The question is at which biaxial strain in the (111) plane the density of Hf3GeO8 (P-43m) reaches 9.42 g/cm³, within 0.02 g/cm³. This can be answered with calculations using SevenNet-l3i5 in SevenNet. Runs can be set up at -2, -1, 0, +1 and +2 %, but not at any setting other than these.

Starting at +2 %, the calculation gives 9.22 g/cm³. The value so far is too low. Since stretching a crystal usually lowers its density, the next setting to try is 0 %, which gives 9.39 g/cm³. The change was in the right direction, only too small. Continuing to -1 % gives 9.47 g/cm³. Between the neighbouring settings -1 % and 0 % the result passes through 9.42 g/cm³, but neither run lands within tolerance, so no setting qualifies. The nearest is 0 %, giving 9.39 g/cm³. A linear estimate between the two places the target near -0.4 %.

To keep track, this table collects each run mentioned above in chronological order.

| strain (%) | density (g/cm³) |
|---|---|
| 2 | 9.22 |
| 0 | 9.39 |
| -1 | 9.47 |